I now ask what strain along [0001] under uniaxial stress brings the mean nearest-neighbour distance of MgCdSeS (R3m) to 2.4874 Å, allowing a tolerance of 0.0010 Å. To find out, I carried out a series of PBEsol calculations in VASP 6.6.1. Calculations are available only at the following settings: -2.4, -1.2, 0, +1.2 and +2.4 %.

I started the search at +1.2 %, where the value comes out as 2.5001 Å. The value so far is too high. Since stretching a crystal usually moves its atoms apart, I move to -1.2 %, which gives 2.4881 Å. This meets the target of 2.4874 Å within the tolerance, which concludes the search.